Finding the strain along [0001] under uniaxial stress that gives In6SbAs5 (P3m1) the wanted mean nearest-neighbour distance

The goal is a mean nearest-neighbour distance of 2.6286 Å for In6SbAs5 (P3m1), within 0.0009 Å. We vary the strain along [0001] under uniaxial stress and calculate each setting with GFN1-xTB in tblite. We can run the calculations only at -3, -2, -1 and 0 %.

Starting at 0 %, we obtain 2.6470 Å. So far the result is too high. We know that stretching a crystal usually moves its atoms apart, so the next run uses −1 % and gives 2.6402 Å.

From the last two runs, a linear estimate gives about −2.7 %. The nearest setting we can use is −3 %, and it gives 2.6283 Å. With this result inside the tolerance, the search is complete.